### Selecting a crystal from crystals of space group P2 by its lattice parameter a

Among 10 crystals of space group P2, the workflow searches for one with a lattice parameter a of 5.708 Å within 0.040 Å. The lattice parameter a is obtained from rev-vdW-DF2 calculations in CP2K, one candidate at a time. The mean atomic mass of each candidate is already known and is listed below.

| candidate | mean atomic mass (u) |
|---|---|
| GeSn3O8 | 46 |
| HfTiMo2Si8 | 54 |
| ZrTa2SnS8 | 69 |
| ZrPt2SnS8 | 71 |
| NbVWSi6 | 55 |
| HfNbVSi6 | 55 |
| ZrMo2SnS8 | 55 |
| TaNbVSi6 | 55 |
| HfTiNb2Si8 | 53 |
| Ge3SnO8 | 39 |

In earlier results for crystals of space group P2, the lattice parameter a mostly rises with the mean atomic mass, so that a higher mean atomic mass goes with a larger lattice parameter a. The candidates are chosen accordingly.

For the first candidate, HfTiNb2Si8, the calculation gives 4.897 Å. The result is below the target. The search therefore moves to a crystal with a higher mean atomic mass, ZrTa2SnS8 (69 u), which gives 5.703 Å. With this result inside the tolerance, the crystal is identified, and the workflow stops after two runs.